## Screening crystals that contain yttrium by band gap

Among 12 crystals that contain yttrium, we search for one whose band gap is 0.38 eV within 0.04 eV. The candidates are calculated one by one with PBEsol, using Quantum ESPRESSO.

The candidates and their formation energy, as known from earlier calculations, are these:

| candidate | formation energy (eV/atom) |
|---|---|
| Y2TeSe2 (I-4m2) | -1.48 |
| LaYBe3As4 (P-6m2) | -0.51 |
| YIr3B2 (P6/mmm) | -0.70 |
| Y3ZnTl2 (P-3m1) | -0.42 |
| Na2YTe2F (Cmmm) | -1.65 |
| YMnSi (P4/nmm) | -0.62 |
| YScGaN3 (I4mm) | -1.25 |
| YZn2InSi2N6 (P1) | -0.87 |
| YCuSO (R3m) | -1.95 |
| Y2ScInN4 (R3m) | -1.40 |
| LaYRu6Si4 (Pmmm) | -0.67 |
| Y2Ga3N5 (I4/mmm) | -0.75 |

In crystals that contain yttrium, as earlier results show, the band gap mostly decreases as the formation energy becomes higher. This served as our guide in the search. The search begins with LaYRu6Si4. Its band gap is 0.00 eV. To bring the value up, we take YZn2InSi2N6, which has a lower formation energy (-0.87 eV/atom). This gives 1.89 eV. The next candidate is chosen with a straight line through the last two results, which meets the target at a formation energy of about -0.71 eV/atom. This is closest to YIr3B2 (-0.70 eV/atom), which gives 0.00 eV. A linear estimate from the last two results gives a formation energy of about -0.73 eV/atom. The closest remaining candidate is Y2Ga3N5, at -0.75 eV/atom. It gives 0.40 eV. This is within the tolerance of the target value, so this crystal is the one we wanted and no further candidates need to be checked.